Task: find the biaxial strain in the (001) plane that brings the band gap of SiO2 (P4_12_12) to 5.30 eV. The result may deviate by 0.01 eV. We compute with LDA in the unnamed code. All structures had been relaxed with PBEsol before this step. Only the following settings can be computed: -1.5, -0.75, 0, +0.75 and +1.5 %.

A run at 0 % comes first. It returns 5.36 eV.

This is too high. One run does not show which way to go. A second run at −1.5 % gives 5.43 eV.

The linear estimate from the last two runs is about +1.29 %. We run the nearest setting, +1.5 %. The result is 5.30 eV.

This meets the target. The answer is +1.5 %, with 5.30 eV. The search took three runs.